The question is which strain along [100] under uniaxial stress brings the uniaxial stress of Cs2Te3 (Cmc2_1) to 0.303 GPa, within 0.030 GPa. It is answered with r2SCAN in VASP. The data set covers -2, -1, +1 and +2 % and no other settings.

The search begins at -2 %, with a result of -0.345 GPa. So far the result is too low. We know that more stretching needs more tensile stress. This points to +1 %, which gives 0.150 GPa. A linear estimate from the last two runs gives about +1.9 %. We run at the nearest setting, +2 %, and get 0.294 GPa. The result is within the tolerance, so no further run is needed.